The aim was to find the biaxial strain in the (001) plane that brings the maximum atomic spin moment of MnPS3 (C2/m) to 4.22 μB, within 0.01 μB. I calculated it with LDA in SIESTA 5.4.2. The structures used here were relaxed beforehand with rev-vdW-DF2. I can only run the calculation at the following settings: -3, -1.5, 0, +1.5 and +3 %.

At 0 %, the first run gives 4.14 μB. Too low, but from one run alone I could not tell which way to move. A second run at -1.5 % gives 4.09 μB.

Taking the last two runs and joining them by a straight line gives about +2.4 % for the target. Running +3 %, the closest available, gives 4.22 μB. The result meets the target of 4.22 μB within the tolerance, so the search ends after three runs.